**Finding the biaxial strain in the (001) plane at which GeSnO2 (P4mm) reaches a target maximum zone-centre phonon frequency without LO shift**

At which biaxial strain in the (001) plane does the maximum zone-centre phonon frequency without LO shift of GeSnO2 (P4mm) reach 471 cm⁻¹, within 4 cm⁻¹? Runs with rVV10 in VASP answer this. The available settings are -4.5, -3, -1.5 and 0 %. No other setting can be run.

The first run, at 0 %, gives 445 cm⁻¹. The search began at the limit of the available settings, and the result there was too low. With only one direction left open, the next run took -3 % and returned 495 cm⁻¹. The last two runs, joined by a straight line, point to about -1.6 %. At -1.5 %, the nearest available setting, the result is 471 cm⁻¹. That result is within the tolerance, and the search stops after three runs.